# GaAlN2 (P3m1): finding the thickness of a film with (11-20) faces that gives the wanted electron affinity

The task is to find the thickness of a film with (11-20) faces that brings the electron affinity of GaAlN2 (P3m1) to 3.49 eV, within 0.02 eV. Calculations with PBE in GPAW 26.7.0 answer it. The crystal structures come from an earlier relaxation with PBEsol. At present the workflow accepts just the settings 4.7, 6.3, 7.9 and 9.4 Å.

Our first run uses 9.4 Å and returns 3.42 eV. Because the first run starts at the end of the available range and falls short of the target, the search continues only on the remaining side. Setting 7.9 Å follows and yields 3.49 eV. That meets the tolerance, and the search for 3.49 eV ends here.